At which biaxial strain in the (001) plane does the Sommerfeld coefficient of YFe2Ge2 (I4/mmm) come to 3.650 mJ/(K²·mol of atoms), within 0.070 mJ/(K²·mol of atoms)? Calculations with PBEsol+DMFT, run in w2dynamics, are used to find out. All structures used here had previously been relaxed with PBEsol. DMFT describes the paramagnet at 600 K. Results can only be obtained for 0, +0.75, +1.5 and +2.25 %.

The search begins at 0 %, which gives 4.134 mJ/(K²·mol of atoms). A value above the target from the first run, taken at an end of the range, leaves only one direction open. Next in that direction is +0.75 %, with a result of 3.880 mJ/(K²·mol of atoms).

A linear estimate from the last two runs puts the target at roughly +1.43 %. The closest setting available is +1.5 %, and it gives 3.508 mJ/(K²·mol of atoms). Neither +0.75 % nor +1.5 % gives a result within the tolerance, although the target, 3.650 mJ/(K²·mol of atoms), lies between them. The closer of the pair is +1.5 %, at 3.508 mJ/(K²·mol of atoms). Interpolating linearly between them gives an estimate of about +1.21 %.